Using UPET with PET-OMat-S, I looked for the strain along [0001] under uniaxial stress at which the volume per atom of Sc2GaIn2N5 (R3m) came to 11.935 Å³, allowing a deviation of 0.010 Å³. The set of settings open to calculation was 0, +1, +2 and +3 %, and nothing else.

My first run was at 0 %. It gave 11.779 Å³. With the result too low, I used the fact that stretching a crystal usually gives it more volume to pick the side of the next step. +2 % gave 11.931 Å³. With that run inside the tolerance, the search was complete after two runs.